### Matching a target density of states near the Fermi level across crystals of three elements

We search 14 crystals of three elements for a density of states near the Fermi level of 0.75 states/eV per atom within 0.03 states/eV per atom, calculating each candidate separately with WC+SOC in FLEUR MaX-R8.1. All structures use geometries that PBEsol relaxed beforehand. The mean atomic mass is available in advance for every candidate and appears in the table below.

```
candidate,structure,mean atomic mass (u)
TiTaC2,R-3m,63
AlIn2As3,P-3m1,80
LuFe2Si2,I4/mmm,69
ZrTaC2,R-3m,74
TaVC2,P4/mmm,64
NiPd2Si6,Immm,49
TaMoC2,P4/mmm,75
ZrWN,P4/nmm,96
TaNbC2,P4/mmm,74
Cu2PtRh,I4/mmm,106
ZrTaC2,P4/mmm,74
TaSiC2,R-3m,58
GaIn3P4,Pmmm,67
CoPtSi4,P4/mmm,61
```

This trend holds for crystals of three elements in earlier results: as the mean atomic mass gets higher, the density of states near the Fermi level mostly gets higher. It guides which candidate comes next.

For TiTaC2, the first candidate, the calculation yields 0.30 states/eV per atom.

Too low, so we choose AlIn2As3, whose mean atomic mass is higher at 80 u. Its result is 0.50 states/eV per atom.

Since the value is too low, we move to a higher mean atomic mass and calculate ZrWN (96 u), which yields 0.91 states/eV per atom.

After three runs, the search stops with no crystal found. The results and the search rule place the mean atomic mass of the wanted crystal between 80 u and 96 u. No untried candidate lies in this interval. The nearest value comes from ZrWN, with 0.91 states/eV per atom.